## The formation energy of crystals that contain tellurium: a screening

Among 13 crystals that contain tellurium, we look for one that reaches a formation energy of -0.47 eV/atom, within 0.03 eV/atom, calculating each candidate with PET-MAD-S 1.6+D3(BJ) in UPET. The following table shows the mean atomic mass, known in advance for every candidate.

| candidate | mean atomic mass (u) |
|---|---|
| Mg3Te2Se (I-4m2) | 68 |
| Bi4TeSe5 (Cm) | 136 |
| Hf4TeSe6S (Pm) | 112 |
| In4TeSe2S (P3m1) | 97 |
| Sb4Te4SeS (Cm) | 111 |
| In8Te2Se5S (P3m1) | 100 |
| GaTlTeSe (P-6m2) | 120 |
| Zn2Cd2TeSe2S (P3) | 84 |
| Cd2HgTe2Se (Imm2) | 127 |
| Sb4TeSeS2I4 (Pm) | 105 |
| Ga2TeSe (P6_3mc) | 87 |
| In4TeS3 (Pm) | 85 |
| MgZnTe2 (P-4m2) | 86 |

Earlier results for crystals that contain tellurium show that those with a higher mean atomic mass mostly have a higher formation energy, and this guides the choice of the next candidate.

The first candidate, In4TeS3, gives -0.65 eV/atom.

The result lies below the target. We therefore turn to In4TeSe2S, whose mean atomic mass of 97 u is higher, and obtain -0.62 eV/atom.

The value falls short, so the search moves to a higher mean atomic mass. Sb4TeSeS2I4, at 105 u, returns -0.48 eV/atom.

That matches the target of -0.47 eV/atom, and the search stops after three runs.